Out of 11 crystals with the rock-salt structure, we want one whose density comes to 15.2 g/cm³, with a tolerance of 0.2 g/cm³. The density is computed with PBE in VASP 6.6.1, one candidate after another.

We already know the mean atomic mass of all candidates. Here it is:

```
candidate  mean atomic mass (u)
BO                        13.40
KLu                      107.03
YbAs                     123.99
RbH                       43.24
VSi                       39.51
CuMo                      79.75
BiP                      119.98
CdTe                     120.00
GaCd                      91.07
HgW                      192.22
CsHf                     155.70
```

For crystals with the rock-salt structure, earlier results suggest that the mean atomic mass and the density rise together: a higher mean atomic mass mostly means a higher density. The choice of candidate follows this rule.

For BiP, the first crystal we try, the result is 8.0 g/cm³. That is too low, so we move to a crystal with a higher mean atomic mass: HgW, at 192.22 u. It gives 15.3 g/cm³. Its value is close enough to 15.2 g/cm³, which makes it the crystal we wanted. The search took two runs.